For SnPbO3 (Amm2), the strain along [001] under uniaxial stress was sought at which the volume per atom equalled 14.257 Å³ to within 0.010 Å³. The volume per atom was calculated with MACE-MPA-0 using MACE. No settings other than -3, -2, -1 and 0 % could be used for the runs.

At 0 %, the initial calculation yielded 14.336 Å³.

The current value was too high, and because stretching a crystal usually gives it more volume, the search turned to the side this implied. At -1 % the result was 14.256 Å³.

The value was within the tolerance, so the search concluded after two runs.